The search looks among 9 crystals that contain oxygen for one with a minimum direct gap of 7.71 eV, within 0.20 eV. Candidates are calculated one by one with HSE06@PBE in GPAW. All calculations use crystal structures relaxed previously with PBEsol.

Known values of the mean atomic mass for all candidates are given below.

```
candidate           mean atomic mass (u)
YNbO4 (Cmmm)                          41
Rb2AgSbO4 (P2_1/m)                    58
WMoO6 (P4/n)                          47
GeSn3O8 (I-42m)                       46
CaSO4 (P6_222)                        23
BiSbO4 (C2/c)                         66
CaSiO3 (R-3c)                         23
In2PO5 (P-1)                          43
Al2SiO5 (C2/c)                        20
```

Among crystals that contain oxygen, a higher mean atomic mass has mostly gone with a smaller minimum direct gap in earlier results. The search uses this to pick the next candidate.

A first calculation for BiSbO4 yields 4.29 eV. Since the value is below the target, YNbO4 is chosen for its lower mean atomic mass of 41 u. Its result is 4.47 eV. Too low, so the search moves to a lower mean atomic mass. Al2SiO5, with 20 u, gives 7.79 eV. This is the crystal that was looked for, and the search ends.